Sought is the strain along [001] under uniaxial stress at which VO2 (rutile) has a volume per atom of 9.645 Å³ (within 0.008 Å³). Calculations with PBEsol in GPAW 26.7.0 are used for this. No settings other than -2, -1, 0, +1 and +2 % are accessible for the runs.

A first run at 0 % gives 9.733 Å³.

Because stretching a crystal usually gives it more volume, a value that is too high indicates on which side the next setting should lie. The setting -2 % was taken and yielded 9.646 Å³. With this, the target of 9.645 Å³ is met within the tolerance, and the search is ended.